## Biaxial strain in the (11-20) plane needed to reach a target strain normal to the plane in Fe5Ni (R-3m)

At which biaxial strain in the (11-20) plane does the strain normal to the plane of Fe5Ni (R-3m) reach 2.59 %, within 0.30 %? This is answered here by calculations with MACE-MPA-0 in MACE 0.3.16. Keep in mind that runs exist only for -1.6, -0.8, +0.8 and +1.6 %, so the answer must be one of these settings.

A first calculation at -0.8 % yields 1.49 %.

The value so far is too low. Since a crystal that is stretched in a plane usually gets thinner across it, the next setting to try is -1.6 %, which gives 2.70 %. Since this lies within the tolerance, the search is finished.